### Al3BN4 (P-43m): biaxial strain in the (001) plane needed for a given minimum direct gap

Al3BN4 (P-43m), minimum direct gap. Want 3.84 eV, within 0.02 eV. Will scan biaxial strain in the (001) plane. r2SCAN calculations in GPAW. We can compute at 0, +1.2, +2.4 and +3.6 % and at no other settings.

First run at +2.4 %: 3.71 eV. Value too low so far. Direction unknown, so tried 0 %. Got 4.01 eV.

By a straight line through the last two points, the target lies at about +1.4 %. The run at +1.2 %, the closest setting available, gives 3.85 eV. That is within the tolerance. We stop here.